10 crystals of space group R3m. Looking for a maximum zone-centre phonon frequency without LO shift of 224 cm⁻¹ (within 20 cm⁻¹). One calculation per candidate, PBE in the unnamed plane-wave code.

Known from earlier runs: the volume per atom of each candidate. See the table.

```
candidate     volume per atom (Å³)
Be3CdTe2S2                   21.40
Si2GeN4                       9.01
Tl3AsSe3                     31.45
SiGe                         21.92
Mg2Zn3Te3Se2                 28.64
ZnCdTe2                      32.80
In4CdAs4O                    27.18
MgCdSe2                      28.30
Ga2SbP                       25.29
Ga3InSb4                     31.63
```

Earlier results on crystals of space group R3m: as the volume per atom rises, the maximum zone-centre phonon frequency without LO shift mostly falls. A larger volume per atom usually means a lower maximum zone-centre phonon frequency without LO shift. This guides which candidate to try.

First calculation, Ga2SbP: 329 cm⁻¹. Over target, so larger volume per atom next. Candidate MgCdSe2, volume per atom 28.30 Å³. Result: 268 cm⁻¹. From the last two results, a straight line points to a volume per atom of about 30.47 Å³. Ran Tl3AsSe3 (31.45 Å³): 231 cm⁻¹. This is the crystal we were looking for. The search ends.